Problem: find the share of Sb replaced by As for which the volume per atom of Li3Sb (I4/mmm) equals 15.0 Å³ within a tolerance of 0.2 Å³. Calculations use PBEsol in VASP 6.6.1. Consider only 0, 33.3, 66.7 and 100 %, since runs at any other setting are not possible here.

We begin at 100 % and obtain 14.0 Å³. The first value is too low, and it was obtained at an end of the range. Only one direction is left. Setting 66.7 % gives 15.1 Å³. This lies within the tolerance, and the search ends.